Calculations with PBE in Quantum ESPRESSO are made one candidate at a time to find which of 10 crystals that contain germanium has a band gap of 0.53 eV, within 0.09 eV. The candidates and their known mean atomic mass are as follows.

<table>
<tr><th>candidate</th><th>structure</th><th>mean atomic mass (u)</th></tr>
<tr><td>HfTiSiGeO8</td><td>I-4m2</td><td>37.92</td></tr>
<tr><td>ZrPtGe</td><td>half-Heusler</td><td>119.64</td></tr>
<tr><td>LiFe3Co3SiGe3</td><td>R3m</td><td>54.30</td></tr>
<tr><td>ScRe6Ge6</td><td>P6/mmm</td><td>122.92</td></tr>
<tr><td>Ti3Pd2PtGe3</td><td>Amm2</td><td>85.49</td></tr>
<tr><td>Si4Ge</td><td>R3m</td><td>36.99</td></tr>
<tr><td>GaCdGeH</td><td>P3m1</td><td>63.94</td></tr>
<tr><td>Cd2Ge2Te2SeS</td><td>Pmm2</td><td>92.04</td></tr>
<tr><td>SiGe5N8</td><td>F-43m</td><td>35.95</td></tr>
<tr><td>Ge2SiN4</td><td>I-42d</td><td>32.77</td></tr>
</table>

As a guide, earlier data on crystals that contain germanium show that the band gap is mostly smaller for those whose mean atomic mass is higher.

The first candidate is LiFe3Co3SiGe3, with a calculated band gap of 0.00 eV. Since the value falls short of the target, a crystal with a lower mean atomic mass is chosen next. This is Si4Ge, at 36.99 u, which gives 0.56 eV. This crystal therefore meets the criterion, and the search stops after two runs.